# Finding the biaxial strain in the (001) plane that gives TiSi (Cmmm) a chosen density

We want to know at which biaxial strain in the (001) plane the density of TiSi (Cmmm) comes to 4.236 g/cm³, allowing a deviation of 0.010 g/cm³. Calculations with PBE in VASP give the answer. Keep in mind that the settings are fixed in advance. Only 0, +1.5, +3 and +4.5 % can be used.

A first calculation at +3 % yields 4.169 g/cm³. To correct a value that is too low, we use the fact that stretching a crystal usually lowers its density. This leads to +1.5 %, and the run gives 4.242 g/cm³. With this result close enough to 4.236 g/cm³, the search ends after two runs. An interpolation between the runs places the exact value of 4.236 g/cm³ near +1.62 %.